This section follows a search for the strain along [001] under uniaxial stress that gives GaPt3 (Cu3Au type) a volume per atom of 15.50 Å³, within 0.01 Å³, the volume per atom being calculated with PBE in SIESTA. The search is confined to the settings 0, +1.5, +3 and +4.5 %, since these are the only ones at which a run can be made.

A first calculation at +1.5 % yields 15.45 Å³. It is known that stretching a crystal usually gives it more volume. With the current value too low, this fixes the side on which the search must continue, and the run with +4.5 % returned 15.59 Å³. A linear estimate from the last two results places the target at about +2.6 %, so the next run is made at +3 %, the closest setting available, and gives 15.50 Å³. The value is within the tolerance, so the search stops at this point.